The question for this entry: at which strain along [010] under uniaxial stress does the mean nearest-neighbour distance of Zr4TeO7 (Pmm2) reach 2.1084 Å, within 0.0002 Å? We answer it with PBEsol calculations in the unnamed plane-wave code. Runs are possible only at -2.4, -1.2, 0, +1.2 and +2.4 %.

A first calculation at +2.4 % yields 2.1089 Å.

The current result is too high. It helps to recall that stretching a crystal usually moves its atoms apart. Following that, we moved to 0 %, with a result of 2.1064 Å.

One run at 0 % and one at +2.4 % enclose the target, so we try +1.2 % between them. The result is 2.1084 Å.

This is within the tolerance, and the search is complete after three runs.

The runs described above are listed below in the order in which they were made.

```
strain (%)  mean nearest-neighbour distance (Å)
2.4                                      2.1089
0                                        2.1064
1.2                                      2.1084
```